## Finding the share of Ge replaced by Ti that gives Ge2N2O (Cmc2_1) a chosen electronic permittivity

Our task is to find the share of Ge replaced by Ti for which the electronic permittivity of Ge2N2O (Cmc2_1) comes to 5.49, allowing a deviation of 0.09. The calculations are done with PBEsol in the unnamed plane-wave code. The available settings are 0, 25, 50, 75 and 100 %. Any answer therefore has to be one of these values.

Our first calculation is at 50 %. The result is 4.93.

The value is below the target. With only one point we cannot yet say in which direction to move, so we try 100 % next and get 6.01.

From a linear estimate based on the last two runs, about 76 % should reach the target. The closest setting available is 75 %, giving 5.50.

The value is within the tolerance, which completes the search after three runs.